A density of 15.8 g/cm³, to within 0.4 g/cm³, is wanted from among 12 crystals that contain tungsten. The density is worked out in VASP with PBE, one crystal at a time.

The candidates, with their known mean atomic mass:

```
candidate,structure,mean atomic mass (u)
TaW,Amm2,182.39
Au3W,Fm-3m,193.69
HfTi2WO8,Pmmm,48.84
Zr2W3N5,R-3m,80.40
Nb2WMo2,C2/m,112.31
FeW2B2,Immm,89.03
Fe3W2MoGe2,Pmmm,97.05
TaAl6W,C2/m,65.84
TaVW2,P2/m,149.89
W4Si7Ge,Pm,83.72
TiWC,Pna2_1,81.24
VW2Si5Ge,I4mm,70.19
```

In earlier results for crystals that contain tungsten, the density was mostly higher where the mean atomic mass was higher. This rule, limited to crystals that contain tungsten, informs the selection.

TiWC is calculated first and gives 10.7 g/cm³. Too low. The next candidate should have a higher mean atomic mass, so Nb2WMo2 (112.31 u) is tried. It gives 11.2 g/cm³. That is too low, so next comes a crystal with a higher mean atomic mass: TaVW2, at 149.89 u. It gives 15.6 g/cm³. That result meets the target of 15.8 g/cm³, and the search stops after three runs.